Picking out one of the crystals of three elements by its band gap

Which of 9 crystals of three elements has a band gap of 1.295 eV, within 0.100 eV? We calculate the band gap with LDA in PySCF, one candidate at a time. PBEsol supplies the relaxed structures on which these calculations rest. The table lists the mean atomic mass of each candidate, which we already know.

```
candidate     structure  mean atomic mass (u)
Zn2SeS           P6_3mc                 60.45
ZnGeN2             P3m1                 41.51
ZnCdTe2           P-4m2                108.25
Sc2Ti2O7          Fd-3m                 27.06
Li2SiO3          Cmc2_1                 14.99
Mg2SeS             P3m1                 39.91
PbHF       half-Heusler                 75.74
LaGdB12           Fm-3m                 30.42
Al5Sb4As            I-4                 69.69
```

Earlier results on crystals of three elements point to a trend: where the mean atomic mass is higher, the band gap is mostly smaller. This trend guides the choice.

The first candidate is Mg2SeS. It gives 2.448 eV. That is too high, so we turn to a crystal with a higher mean atomic mass: Zn2SeS, with 60.45 u. It gives 1.312 eV. That value matches the target, 1.295 eV, and the search ends after two runs.